The aim was to find which of 12 single layers had an ionisation energy of 7.88 eV, within 0.10 eV. The ionisation energy was calculated for one candidate at a time with PBEsol in VASP. Before these calculations, the structures were relaxed with PBE+D3(BJ).

Values of band gap for all candidates were available from earlier calculations and are tabulated below.

```
candidate  band gap (eV)
TiPbBr6            1.467
WS2                1.924
ZrHf2S6            1.072
ZrV2H2O6           2.728
CdI2               2.372
GeP                1.587
CrGeTe3            0.179
SnO2               2.635
MoS2               1.791
P                  0.697
GaSe               1.974
InS                1.866
```

Earlier results for single layers showed that those with a larger band gap mostly had a higher ionisation energy. This trend guided the choice of candidates. The search began with P, which gave 4.93 eV. Since the value fell short of the target, ZrV2H2O6 was chosen for its larger band gap of 2.728 eV. Its result was 7.81 eV. The match was found here, after two runs.